This section describes how I searched for the pressure at which the volume per atom of KHF2 (I4/mcm) equals 10.56 Å³ within 0.20 Å³, with calculations at the PBEsol level in Quantum ESPRESSO. Only 0, 4, 8 and 16 GPa can be used as settings.

At 0 GPa, the first calculation yields 13.27 Å³. The value so far is too high. Since pressure lowers the volume per atom, I moved to 8 GPa, which gave 11.16 Å³.

Since the last step did not go far enough, I moved on to 16 GPa and obtained 10.15 Å³. Since the target of 10.56 Å³ lies between the results of the adjacent settings 8 GPa and 16 GPa, and neither is within the tolerance, the search stops here without a match. I take 16 GPa as the closest setting (10.15 Å³). A linear estimate puts the target at about 12.8 GPa.